Shortest interatomic distance of SiC (zinc blende) as a function of biaxial strain in the plane normal to [001]

For SiC (zinc blende), the biaxial strain in the plane normal to [001] is to be found at which the shortest interatomic distance equals 1.912 Å to within 0.002 Å. The question is answered by calculations with PBE, using the unnamed plane-wave code. No settings other than -2, 0, +1 and +2 % were considered in the calculations.

First, a run at +1 % is performed, giving 1.905 Å. The next run used +2 %, which gave 1.913 Å. This setting was chosen on the side indicated by physics, since stretching a crystal usually moves its atoms apart and the preceding value was too low. The deviation from the target is within the tolerance. The search was therefore closed. From an interpolation between the runs, exactly 1.912 Å is expected at about +1.87 %.